Si5Sn (Imm2): density against biaxial strain in the (001) plane

We search for the biaxial strain in the (001) plane that brings the density of Si5Sn (Imm2) to 3.155 g/cm³. The tolerance is 0.006 g/cm³. All runs use GFN1-xTB in tblite. Runs are possible only at -3, -2, -1 and 0 %.

At 0 %, the first run yields 3.083 g/cm³. So far the result is too low. Since stretching a crystal usually lowers its density, the next run uses −1 %. The result is 3.113 g/cm³. The last two runs, joined by a straight line, hit the target near −2.4 %. The closest available setting is −2 %, which gives 3.144 g/cm³. The value moved toward the target but did not reach it. A run further on, at −3 %, gives 3.175 g/cm³. The search ends without a match. Settings −3 % and −2 % are neighbours, and 3.155 g/cm³ falls between their results. Neither lies within the tolerance. Closest is −2 %, which gives 3.144 g/cm³. Interpolating between the two results gives about −2.4 %.